We want the biaxial strain in the (001) plane at which SiO2 (rutile) has a band gap of 6.003 eV, to within 0.040 eV. The runs below use r2SCAN in VASP. Structural relaxation was done separately, with PBEsol, ahead of the calculations reported here. Only the settings -2, -1, 0, +1 and +2 % can be used here, so any value in between has to be judged from these runs.

At 0 %, the result is 6.308 eV. The value is above the target. With only one point we cannot tell the direction, so we try +2 %, which gives 5.976 eV. That result is close enough to the target, and the search ends. For reference, interpolating between the runs puts exactly 6.003 eV at about +1.84 %.